## Which value of the biaxial strain in the (001) plane gives Fe (bcc) the wanted mean nearest-neighbour distance

This section finds the biaxial strain in the (001) plane that gives Fe (bcc) a mean nearest-neighbour distance of 2.4870 Å, within 0.0020 Å. All runs used PET-OMat-S as implemented in UPET. Only 0, +1, +2 and +3 % are available as settings for the runs.

At 0 %, the result is 2.4547 Å. The current result is too low. Because stretching a crystal usually moves its atoms apart, the search moved to +1 %, which gave 2.4650 Å.

From a straight line through the last two results, the target lies at about +3.1 %. At +3 %, the closest setting, the value is 2.4864 Å. This is within the tolerance, and the search ends.